Here we look for a crystal among 10 crystals with the wurtzite structure with a minimum direct gap of 0.917 eV, within 0.070 eV, calculating the minimum direct gap with r2SCAN+D3(BJ) in GPAW 26.7.0 candidate by candidate. The crystal structures were relaxed with PBE before these calculations. The mean atomic mass of each candidate is already known and listed below.

| candidate | mean atomic mass (u) |
|---|---|
| InP | 72.9 |
| ZnSe | 72.2 |
| ZnTe | 96.5 |
| AlP | 29.0 |
| ZnO | 40.7 |
| GaP | 50.3 |
| AlSb | 74.4 |
| GaN | 41.9 |
| ZnS | 48.7 |
| SiC | 20.0 |

In earlier results for crystals with the wurtzite structure, the ones with a higher mean atomic mass mostly had a smaller minimum direct gap. This serves as a guide for the search.

A first calculation for AlP yields a minimum direct gap of 2.855 eV.

That is above the target. Next comes InP, with a higher mean atomic mass of 72.9 u, and it gives 0.923 eV.

That matches 0.917 eV within the tolerance, so this crystal is the one sought, found after two runs.